## Locating the pressure at which TiSnPb2O6 (P4/mmm) reaches a target band gap

Using PBEsol in Quantum ESPRESSO 7.5, we look for the pressure at which the band gap of TiSnPb2O6 (P4/mmm) equals 2.452 eV to within 0.008 eV. For this question the available settings are 0, 3, 6, 9 and 12 GPa. Intermediate values cannot be run.

The search begins at 0 GPa, with a result of 2.301 eV. Since the first run, at the very edge of the range, fell short of the target, the search could only move one way. The run at 6 GPa followed and returned 2.397 eV. A linear estimate from the last two runs puts the target near 9.4 GPa. We run at 9 GPa, the closest setting available, and get 2.430 eV. The last two points, joined by a straight line, suggest about 11.0 GPa. We take the nearest available setting, 12 GPa, which gives 2.455 eV. Since this is within the tolerance, we stop here.